To find the strain along [001] under uniaxial stress for which the density of ZnGeO3 (C2/c) equals 4.56 g/cm³ within 0.01 g/cm³, we run a series of rigid-ion Morse calculations in LAMMPS 22 Jul 2025. The calculations are limited to a fixed set of settings, namely 0, +1.2, +2.4 and +3.6 %.

Our first run is at 0 % and gives 4.64 g/cm³. It is well established that stretching a crystal usually lowers its density. With the current value too high, the sensible next choice is +1.2 %, and it yields 4.61 g/cm³.

A straight line through the last two runs reaches the target at about +3.2 %. The nearest available setting is +3.6 %, which gives 4.53 g/cm³. A linear estimate through the two most recent results points to about +2.7 %. At +2.4 %, the nearest setting available, we get 4.57 g/cm³. The result falls within the tolerance, which completes the search in four runs.